Aim: find the biaxial strain in the (001) plane at which MgZnF4 (Cmmm) has an in-plane stress of −1.498 GPa, within 0.300 GPa. The runs use PBE in GPAW. Worth bearing in mind that runs are limited to -2, -1, +1 and +2 %.

First run at +1 %: 1.463 GPa.

Current result too high. Physically, more stretching needs more tensile stress. That points towards −2 %, which returns −3.140 GPa.

By a linear estimate the target sits at about −0.9 %, so the next run is at the nearest available setting, −1 %. Result: −1.521 GPa.

This meets the target of −1.498 GPa to within the tolerance, and the search ends.